Which of 13 crystals that contain tin has a band gap of 2.21 eV, within 0.08 eV? We calculate the band gap with MS2 in GPAW, one candidate at a time.

Earlier calculations give us a starting point: the mean nearest-neighbour distance of each candidate, shown in the table below.

```
candidate,mean nearest-neighbour distance (Å)
HfSnO3 (cubic perovskite),2.23
TiNi2Sn (Heusler),2.62
Sn2C (antifluorite),2.71
LiMgSn (half-Heusler),2.75
GeSn (Pmma),2.59
HfSnO4 (P-4m2),2.04
Si3Sn (P-4m2),2.43
NbRhSn (half-Heusler),2.66
SrSnO3 (cubic perovskite),2.20
SnTe (rock salt),3.13
Si2GeSn (P-4m2),2.47
GeSnSe4 (I-4),2.39
SnAs (rock salt),2.85
```

When choosing among crystals that contain tin, it helps that a larger mean nearest-neighbour distance has mostly gone with a smaller band gap in earlier results for such crystals. We let this guide the search. The search opens with SnAs, whose calculated band gap is 0.00 eV. That is too low, so next we take a crystal with a smaller mean nearest-neighbour distance: HfSnO4, whose mean nearest-neighbour distance is 2.04 Å. It gives 2.20 eV. This crystal matches the target of 2.21 eV, so the search ends after two runs.